Target: a formation energy of −0.345 eV/atom, within 0.030 eV/atom. Candidates: 13 crystals of space group Cm that contain tellurium. I calculate them one by one with PET-OMAD-S, in UPET 0.3.1.

Each candidate's mean nearest-neighbour distance, taken from earlier calculations, is shown below.

```
candidate,mean nearest-neighbour distance (Å)
Zn2Cd3HgTe6,2.710
MgCdTe2,2.792
Zn3CdHg4Te8,2.725
Ga4Te2SeS,2.593
Hf2Sn2TeS7,2.558
Mg4Te3S,2.621
ScNbGe2Te8,2.735
Zn3CdTeSe2S,2.438
In4Te2SeS,2.822
GeSnSb4Te8,2.872
Mg5CdTe3Se2S,2.596
ZnCd6Te6Se,2.713
Ge2Sb2Te5,2.846
```

For crystals of space group Cm that contain tellurium, I know from earlier results that the formation energy is mostly higher when the mean nearest-neighbour distance is larger. I pick candidates accordingly.

1. Starting with ScNbGe2Te8: −0.395 eV/atom.
2. That is below the target. Next is In4Te2SeS, with a larger mean nearest-neighbour distance of 2.822 Å. Result: −0.326 eV/atom.

This is the crystal I was looking for.